**Crystals of two elements: search by band gap**

The goal is a band gap of 3.3 eV, within 0.2 eV, among 9 crystals of two elements. We calculate candidates one by one with PBEsol0 in VASP 6.6.1. The following table gives the mean atomic mass, known in advance, for each candidate.

| candidate | structure | mean atomic mass (u) |
|---|---|---|
| PbF2 | fluorite | 82 |
| BN | zinc blende | 12 |
| CaF2 | fluorite | 26 |
| CdS | zinc blende | 72 |
| BAs | zinc blende | 43 |
| ZnO | rock salt | 41 |
| MgO | rock salt | 20 |
| MgS | zinc blende | 28 |
| Li2O | antifluorite | 10 |

We choose candidates using a trend from earlier results for crystals of two elements: where the mean atomic mass is higher, the band gap is mostly smaller.

The first candidate is BN, and its band gap comes out as 6.4 eV.

Too high, so we pick BAs, with a higher mean atomic mass of 43 u, and get 2.4 eV.

A straight line through the last two results puts the target at a mean atomic mass of about 36 u. Of the crystals left, ZnO comes nearest, with 41 u. It gives 3.4 eV.

This crystal meets the target of 3.3 eV, so the search ends after three runs.